A search among crystals of space group P31m for a given elastic constant C13

We searched among 11 crystals of space group P31m for one with an elastic constant C13 of 64 GPa, within 3 GPa, calculating the elastic constant C13 with PBEsol in the unnamed plane-wave code for one candidate at a time.

For each candidate, the mean nearest-neighbour distance obtained in earlier calculations is given in the table below.

```
candidate      mean nearest-neighbour distance (Å)
Mg3Zn2CdSe6                                  2.497
AlGa2In3P6                                   2.407
Rb3As5O9                                     1.937
AlIn5N6                                      2.042
Sc3Al3In5BN12                                1.925
Al5GaN6                                      1.895
AlGa3In2N6                                   1.950
Si3Ge6SnPb2                                  2.512
Be5CdTe6                                     2.453
ZnCd5SeS5                                    2.448
GaIn5N6                                      2.067
```

Among crystals of space group P31m, earlier results indicate that a larger mean nearest-neighbour distance is mostly accompanied by a lower elastic constant C13. This relation was used to select the next candidate. The first candidate, Be5CdTe6, gives an elastic constant C13 of 26 GPa. The value falls short of the target, and we therefore selected GaIn5N6, whose mean nearest-neighbour distance of 2.067 Å is smaller. Its calculation gives 91 GPa. This is above the target, so we turned to a crystal with a larger mean nearest-neighbour distance, namely AlGa2In3P6 (2.407 Å), which gives 39 GPa. The search does not yield a crystal with the desired properties. On the basis of the results already in hand and the rule that directed the choice of candidates, such a crystal would have a mean nearest-neighbour distance from 2.067 Å to 2.407 Å, but none of the untried candidates lies in this range. The nearest approach to it came from AlGa2In3P6, with 39 GPa.